Tuning InP (wurtzite) to a chosen lattice parameter c by varying the share of P replaced by As

This search asks which share of P replaced by As gives InP (wurtzite) a lattice parameter c of 7.0264 Å, within 0.0060 Å. The calculations are done with GFN1-xTB in tblite 0.8.0. Runs can be done at 0, 25, 50, 75 and 100 %, but not at any setting in between or beyond.

A first calculation at 50 % yields 7.0166 Å.

We are below the target, and with only one run we cannot say which way to go. Trying 25 % gives 6.9933 Å.

Going this way did not help, so we try the other side at 100 % and get 7.0746 Å.

Since the results at 50 % and 100 % bracket the target, we try 75 %, which lies between them, and get 7.0443 Å.

None of the available settings works. The target of 7.0264 Å falls between the results for the neighbours 50 % and 75 %, and both miss by more than the tolerance. Of the two, 50 % comes closest with 7.0166 Å. A straight line between the results suggests about 59 %.

The following table gathers the runs above, listed in the sequence in which they were performed.

```
share replaced (%),c (Å)
50,7.0166
25,6.9933
100,7.0746
75,7.0443
```